The aim here is to find which of 11 lead-doped crystals has a substitution energy of 8.9 eV within 0.1 eV, calculating the substitution energy with r2SCAN in VASP for one candidate at a time. Earlier calculations give the distance to the site's neighbours of every candidate, and these values are collected in the following table.

| candidate | crystal structure | defect | mean distance to neighbours (Å) |
|---|---|---|---|
| Al4As3P | P-43m | Pb-doped, cell of 32 atoms | 2.7445 |
| Al | I4/mmm | Pb-doped, cell of 36 atoms | 2.9655 |
| PdSbS | P2_13 | Pb-doped, cell of 24 atoms | 2.7179 |
| Al3BAs2P2 | P3m1 | Pb-doped, cell of 32 atoms | 2.5930 |
| Ba2TaBiO6 | R-3 | Pb-doped, cell of 40 atoms | 2.3334 |
| ZrTi3N4 | Pm-3m | Pb-doped, cell of 32 atoms | 2.2374 |
| AgSbTe2 | R-3m | Pb-doped, cell of 28 atoms | 3.1602 |
| In2Pt8As | P4/mmm | Pb-doped, cell of 44 atoms | 2.8911 |
| Bi2SbSe3 | P-3m1 | Pb-doped, cell of 24 atoms | 3.1085 |
| Al2GaCo3 | P4/mmm | Pb-doped, cell of 24 atoms | 2.5785 |
| NbAu3Te4 | P-43m | Pb-doped, cell of 32 atoms | 3.0537 |

Since earlier results for lead-doped crystals mostly pair a larger distance to the site's neighbours with a lower substitution energy, candidates were chosen with this in mind.

The first calculation, for Pb-doped In2Pt8As, gives a substitution energy of 1.3 eV.

Since the result lies below the target, the next candidate has a smaller distance to the site's neighbours. It is Pb-doped ZrTi3N4, at 2.2374 Å, and it gives 9.0 eV.

This is the crystal that was sought, and the search ends here.